At what pressure does the density of SiPbAs2 (R3m) come to 6.24 g/cm³, within 0.08 g/cm³? The runs below, done with r2SCAN+D3(BJ) in VASP, answer this. Keep in mind that we can run it at 0, 1.5, 3, 4.5 and 6 GPa, and at no other setting.

The first setting tried was 0 GPa, and it gave 5.54 g/cm³. Up to now the value is too low. It is known that pressure raises the density. Following that, the search moves on to 1.5 GPa, where the result is 5.87 g/cm³.

The linear estimate from the two latest runs is about 3.2 GPa. At 3 GPa, the nearest setting available, the result was 6.08 g/cm³. A straight line through the last two runs reaches the target at about 4.1 GPa. The nearest setting available is 4.5 GPa, which gave 6.28 g/cm³. That meets the target within the tolerance, so there was no need to go further. In all, the search used four runs.